### Screening crystals of four elements by Debye temperature

We look for a Debye temperature of 743.94 K, within 20.00 K, among 12 crystals of four elements. One crystal is calculated at a time. The method is PET-OMat-S, and the program is UPET.

Each candidate has a known mean atomic mass. These values are listed here.

```
candidate    structure  mean atomic mass (u)
ZrNb2MoN4           Cm                  53.6
Zr4NbCrN6        P-3m1                  49.5
Zn4TeSe2S           Cm                  72.4
Al3NiPtRu         C2/m                  72.6
Y3AlInN5           R3m                  47.9
MnRhB2P2            Pm                  40.2
BeCd5Te4Se2       P3m1                 103.3
ZrHfTiN3          I4mm                  59.9
Nb2Mo2Se3S3         Pm                  71.1
Zn2Cd2SeS3        Fmm2                  66.3
Na3SrYSe4        P-43m                  62.4
Sc2AlInN4         Cmmm                  36.0
```

Among crystals of four elements, a higher mean atomic mass usually goes with a lower Debye temperature. The search uses this to pick the next candidate.

Candidate one is Zn4TeSe2S. Its calculated Debye temperature is 259.93 K.

The value falls short of the target. The search moves to a lower mean atomic mass. Sc2AlInN4 has 36.0 u and gives 731.49 K.

The result is within the tolerance of the target. This crystal is the answer, found after two runs.